Calculations with PBEsol in VASP, performed for one candidate at a time, were used to find which of 12 films with (11-20) faces that contain phosphorus has an ionisation energy of 4.978 eV, within 0.050 eV. Earlier calculations provide the mean nearest-neighbour distance for every candidate, as given below.

```
candidate	crystal structure	film	mean nearest-neighbour distance (Å)
GaInSbP(11-20)	R3m	8.5 Å	2.461
CaZn2P2(11-20)	P-3m1	6.0 Å	2.464
In2SbP(11-20)	R3m	6.5 Å	2.609
InBP2(11-20)	R3m	3.6 Å	2.036
SrIn2P2(11-20)	P6_3/mmc	4.1 Å	2.572
In5As4P(11-20)	R3m	8.6 Å	2.593
Ga2SbP(11-20)	P3m1	8.1 Å	2.404
Mg3P2(11-20)	P-3m1	12.4 Å	2.554
AlGa3AsP3(11-20)	R3m	3.9 Å	2.305
AlGa2SbP2(11-20)	P3m1	6.0 Å	2.394
GaAlP2(11-20)	P3m1	7.7 Å	2.321
ZnGeAsP(11-20)	R3m	7.8 Å	2.312
```

The choice of the next candidate was based on earlier results for films with (11-20) faces that contain phosphorus, in which a larger mean nearest-neighbour distance mostly accompanies a lower ionisation energy.

The first candidate, AlGa2SbP2(11-20), gives an ionisation energy of 5.127 eV.

Next, GaInSbP(11-20) was chosen for its larger mean nearest-neighbour distance of 2.461 Å, since the previous value was too high. It yields 4.883 eV.

With the value below the target, we turned to Ga2SbP(11-20), whose mean nearest-neighbour distance is smaller at 2.404 Å, giving 4.969 eV.

No other candidates were needed, because this crystal meets the target of 4.978 eV within the tolerance.